Dependence of the birefringence of CaF2 (fluorite) on biaxial strain in the (001) plane

The target is a birefringence of -0.0035 ± 0.0008 for CaF2 (fluorite). The biaxial strain in the (001) plane is varied, and each setting is evaluated with PBE in Quantum ESPRESSO 7.5. Of all conceivable settings, runs are possible only at -1, 0, +1 and +2 %.

The first setting tested was 0 %, giving 0.0000. Being above the target, this value calls for a second run to show which way to go. At −1 %, 0.0066 was obtained.

A straight line through the last two runs reaches the target at about +0.5 %. The nearest available setting, +1 %, gave -0.0033. This is within the tolerance of the target, and the search was ended after three runs.